For WMoTe4 (P-6m2), the share of Te replaced by S giving a volume per atom of 18.14 Å³ (within 0.40 Å³) is determined by a series of optB88-vdW runs in CP2K. Calculations are available for 0, 25, 50, 75 and 100 % only.

The search is started at 50 %, which gives 22.16 Å³. As the result is too high and its dependence on the setting is not yet known, 100 % is tried as a second point. It yields 18.27 Å³. The target is thus met within the tolerance after two runs.